The task is to find, among 14 crystals of space group Pm, one whose band gap equals 2.031 eV within 0.080 eV. Calculations with PBE+D3 in Quantum ESPRESSO 7.5 are done one candidate at a time. Each structure had first been relaxed with a different method, PBE.

The table gives the mean atomic mass of each candidate. These values are known in advance.

\begin{tabular}{lr}
\hline
candidate & mean atomic mass (u) \\
\hline
CsBaSb4 & 126.21 \\
Al3InN4 & 31.47 \\
Al4GaInN6 & 31.38 \\
Al2GaN3 & 27.62 \\
Al2GaInN4 & 36.82 \\
Al5GaSb3As2P & 62.56 \\
Al2In2Sb2AsP & 79.13 \\
Al4In4SbAs7 & 75.84 \\
ZnBeCd2Se4 & 76.89 \\
Zn2Hg2TeSeS2 & 100.33 \\
GaSbAsN & 70.10 \\
Si2Ge3PbN8 & 42.38 \\
GaInAsN & 68.37 \\
Al5GaAs5P & 50.85 \\
\hline
\end{tabular}

The choice is guided by a trend. For crystals of space group Pm, those with a higher mean atomic mass mostly show a smaller band gap.

The search starts with Al5GaSb3As2P, which gives 0.529 eV. Too low. We move to a lower mean atomic mass and select Al2GaN3, with 27.62 u. There the value is 3.006 eV. A linear estimate from the last two results points to a mean atomic mass near 41.37 u. The closest candidate left is Si2Ge3PbN8, with 42.38 u. Its value is 1.182 eV. A straight line through the last two results puts the target at a mean atomic mass of about 35.51 u. Of the remaining candidates, Al2GaInN4 comes nearest, at 36.82 u. It gives 1.574 eV. This is too low. The next candidate should have a lower mean atomic mass. We take Al4GaInN6, with a mean atomic mass of 31.38 u. It gives 2.034 eV. This crystal meets the requirement, and the search ends.